Target: a band gap of 0.77 eV, give or take 0.10 eV. Candidates: 10 crystals that contain nitrogen. Method: SCAN in GPAW, one crystal per run. Structure relaxation was done separately, with r2SCAN. Each candidate with its mean atomic mass, which we already have:

```
candidate	structure	mean atomic mass (u)
ZrHfTiRuN4	P2/m	59.33
Hf3Nb5C5N3	Amm2	68.88
YN	P6_3/mmc	51.46
ZnAlNO	Pmc2_1	30.59
MgMoN2	P6_3/mmc	37.07
Y3Sc2AlN6	Cm	38.97
Al3Ga2InN6	Cm	34.94
InBAsN	P3m1	53.64
NbN	WC type	53.46
InN	rock salt	64.41
```

The choice is guided by earlier results for crystals that contain nitrogen, in which a higher mean atomic mass mostly meant a smaller band gap.

We start with InBAsN, which gives 0.00 eV.

The result is below the target, so we move to a lower mean atomic mass. Y3Sc2AlN6 has 38.97 u and gives 0.74 eV.

That settles it. This crystal is the one looked for.